Which biaxial strain in the (100) plane gives CoNiSiGe (P4mm) a mean nearest-neighbour distance of 2.308 Å, to within 0.006 Å? Runs with PBEsol in VASP settle the question. You can run the calculation only at -3, -1.5, 0, +1.5 and +3 %.

A first calculation at +3 % gives 2.366 Å.

The current value is too high. From physics we know that stretching a crystal usually moves its atoms apart, so 0 % is the sensible next choice. It yields 2.349 Å.

Still short of the target, you push on to -3 %. The result is 2.288 Å.

A straight line through the two latest points meets the target at roughly -2.0 %. At -1.5 %, the nearest setting, the result is 2.319 Å.

The target of 2.308 Å lies between the results for -3 % and -1.5 %, which are neighbours among the available settings. Neither result falls within the tolerance, so the search ends without a match. The closest is -1.5 % with 2.319 Å, and linear interpolation puts the target at about -2.0 %.